Adjusting thickness of a film with (10-11) faces to reach a set mean nearest-neighbour distance for Ag2Au (CdI2 type)

At which thickness of a film with (10-11) faces does the mean nearest-neighbour distance of Ag2Au (CdI2 type) come to 2.9066 Å, within 0.0008 Å? This is determined by calculations with PET-OMat-S in UPET. The available settings are limited to 4.8, 7.2, 9.6 and 12 Å, and no runs are possible in between.

A first run at 12 Å gives a value of 2.8981 Å.

With 9.6 Å, the next run gives 2.8989 Å. This follows from the first run, which used the outermost setting and returned a value that was too low, so only one side of the range was left to search.

The change was in the right direction but too small, so 7.2 Å is run next and gives 2.9060 Å.

That meets the target of 2.9066 Å within the set tolerance, so no further runs are needed.